# Finding a match for a given static permittivity in crystals of space group R-3

This memo tracks a search over 11 crystals of space group R-3. Target static permittivity: 75, within 3. Runs use PBEsol in VASP, one crystal at a time. The candidates and their band gap, as found in earlier calculations, are as follows.

| candidate | band gap (eV) |
|---|---|
| ZrCdO3 | 3.116 |
| Ba2TaBiO6 | 2.450 |
| VInO3 | 2.183 |
| LiAsF6 | 5.301 |
| Li8PbO6 | 2.545 |
| YAlO3 | 4.735 |
| Li2MgC2O6 | 4.462 |
| RbPF6 | 7.243 |
| Al6MoO12 | 2.454 |
| Li8TiO6 | 3.407 |
| La2TiPbO6 | 2.029 |

Guide for the choice: among crystals of space group R-3, a larger band gap has mostly come with a lower static permittivity in earlier results.

1. YAlO3 is calculated first and gives 15.
2. The result is below target. We move to a smaller band gap and pick La2TiPbO6 (2.029 eV). Result: 77.

This is the crystal that was looked for. The search ends after two runs.